Find the strain along [11-20] under uniaxial stress for which the volume per atom of InSe (P6_3/mmc) equals 30.32 Å³, within 0.02 Å³. The calculations use HSE06+D3 and run in VASP. The runs can be done at -1, -0.5, 0, +0.5 and +1 %. No other settings are possible.

We start at −1 %. The result is 30.08 Å³. We have a value that is too low. It is known that stretching a crystal usually gives it more volume. This points to 0 % as the next setting. That run gives 30.26 Å³. A straight line through the last two runs reaches the target at about +0.33 %. The nearest setting available is +0.5 %. It gives 30.33 Å³. This meets the target of 30.32 Å³ within the tolerance. The search took three runs.